The search concerned 11 crystals of space group Pmn2_1. A minimum direct gap of 3.6 eV, with a tolerance of 0.1 eV, was to be found, and the candidates were calculated one at a time at the HSE06@PBE level with GPAW. Prior to these calculations, the structures were relaxed with rev-vdW-DF2. Known values of the mean atomic mass for the candidates are listed as follows.

```
candidate  mean atomic mass (u)
WMoO6                     46.97
Ga2NCl                    47.23
Ge2IN                     71.54
GePbPBr                   97.68
SrSiS2F2                  36.30
W2TeSe3                  122.03
MgGeF4                    28.82
SiSnSe2F2                 57.12
CdSnTeSe                 109.42
W2TeS3                    98.58
Sn2AsBr                   98.06
```

For crystals of space group Pmn2_1, it was found earlier that the minimum direct gap is mostly smaller where the mean atomic mass is higher. This trend is used in selecting candidates. The calculations began with SiSnSe2F2, whose minimum direct gap came out as 2.2 eV. Since the last result was too low, a candidate with a lower mean atomic mass was taken. For MgGeF4 (28.82 u), 5.6 eV was obtained. A linear estimate from the last two results placed the target at a mean atomic mass of about 45.47 u. The nearest candidate left was WMoO6 (46.97 u), which gave 3.7 eV. The target of 3.6 eV is thus met within the tolerance, and the search is concluded after three runs.